**Search over share of O replaced by N for a target lattice parameter c of Ta2O5 (Cmmm)**

At which share of O replaced by N does the lattice parameter c of Ta2O5 (Cmmm) reach 3.9067 Å, within 0.0040 Å? Calculations with MACE-MPA-0 in MACE 0.3.16 answer this. The available settings are limited to 0, 5, 10 and 20 %.

A first calculation at 5 % yields 3.8921 Å. This is below the target. To learn which way to go, a second run is made at 0 %. It gives 3.8828 Å. Joined by a straight line, the last two runs reach the target at about 12.8 %. So the next run is at 10 %, the nearest setting available. It gives 3.9079 Å. This is within the tolerance of the target. The search ends with three runs in total.